At which pressure does the density of TiAl (P4/mmm) come to 4.204 g/cm³, within 0.010 g/cm³? This is determined below with PET-OMAD-S in UPET. The settings considered here are restricted to 0, 2, 4, 6 and 8 GPa.

At 0 GPa, a value of 3.939 g/cm³ is obtained. It is known that pressure raises the density. With the current value too low, the calculation was therefore repeated at 4 GPa, which yielded 4.079 g/cm³. A straight line through the last two runs reaches the target at about 7.6 GPa. The nearest available setting, 8 GPa, gives 4.207 g/cm³. The result is therefore sufficiently close to the target of 4.204 g/cm³, and no further runs were needed.

For reference, the runs discussed above are collected in the table below in the sequence in which they were carried out.

| pressure (GPa) | density (g/cm³) |
|---|---|
| 0 | 3.939 |
| 4 | 4.079 |
| 8 | 4.207 |